The question was which of 11 crystals of space group P3m1 had a maximum atomic spin moment of 1.3 μB, within 0.1 μB. I calculated the maximum atomic spin moment for one candidate at a time with LDA in GPAW. The geometries came from an earlier relaxation with PBE.

I started from the density of states near the Fermi level values that earlier calculations had produced for the candidates:

| candidate | DOS within 0.2 eV of the Fermi level (states/eV per atom) |
|---|---|
| CoRh | 1.4 |
| MnCoPt | 1.5 |
| Co2NiRh | 1.3 |
| Co3Ir2Ru | 1.1 |
| NbCrN2 | 0.6 |
| TiMoN2 | 0.6 |
| GaCuO2 | 0.4 |
| CuAgPtIr | 1.2 |
| MnCoNi | 1.8 |
| MnCoPd | 1.7 |
| AlCo2Ag2Bi | 1.2 |

Earlier results for crystals of space group P3m1 showed that those with a higher density of states near the Fermi level mostly had a larger maximum atomic spin moment, so I used that to guide the choice. My first pick was MnCoPt, with a result of 2.9 μB. The result was above the target, so the next candidate needed a lower density of states near the Fermi level. I chose NbCrN2 (0.6 states/eV per atom), which gave 1.4 μB. The result was within the tolerance, so the search among the crystals ended here after two runs.